Calculations with PET-MAD-S 1.6 in UPET 0.3.1 are used to search 9 crystals that contain gallium for a transverse speed of sound of 3.026 km/s, within 0.100 km/s. One candidate is calculated at a time.

The table below lists the mean nearest-neighbour distance of each candidate, as known from earlier calculations.

| candidate | mean nearest-neighbour distance (Å) |
|---|---|
| Ga2CuPS2 (I-4m2) | 2.313 |
| AlGa2InSb4 (Ima2) | 2.692 |
| GaIn3Sb2As2 (Pmm2) | 2.625 |
| GaAs (rock salt) | 2.662 |
| Sc4GaInN6 (C2/m) | 2.201 |
| Al3GaSb2As2 (Pm) | 2.528 |
| Ga3InCd2S8 (C2) | 2.319 |
| GaInC3N6 (R3c) | 1.383 |
| ScAlGaN3 (Imm2) | 2.061 |

For crystals that contain gallium, earlier results indicate that the transverse speed of sound is mostly lower where the mean nearest-neighbour distance is larger. This trend is used to select the next candidate.

A first calculation, for Ga3InCd2S8, gives 2.207 km/s. Since the result falls short of the target, the next candidate should have a smaller mean nearest-neighbour distance. This is ScAlGaN3 (2.061 Å), which gives 5.269 km/s. From a straight line through the previous two results, the target should lie at a mean nearest-neighbour distance of about 2.250 Å. The nearest remaining crystal, Sc4GaInN6 at 2.201 Å, gives 4.835 km/s. The result lies above the target, so Ga2CuPS2 is taken next because of its larger mean nearest-neighbour distance of 2.313 Å. It gives 2.970 km/s. This is the crystal in question, and no further candidates are examined.